**Biaxial strain in the (001) plane needed for the target band gap of ZnS (zinc blende)**

At which biaxial strain in the (001) plane does the band gap of ZnS (zinc blende) come to 2.032 eV, within 0.002 eV? We answer this with PBE calculations in VASP. Only the settings -2.4, -1.2, 0, +1.2 and +2.4 % are available for runs.

Starting at 0 % gives 2.015 eV. The value is too low. With one run the direction is unknown, so we try -2.4 %, which gives 2.033 eV. The result meets the target of 2.032 eV within tolerance, and the search is complete.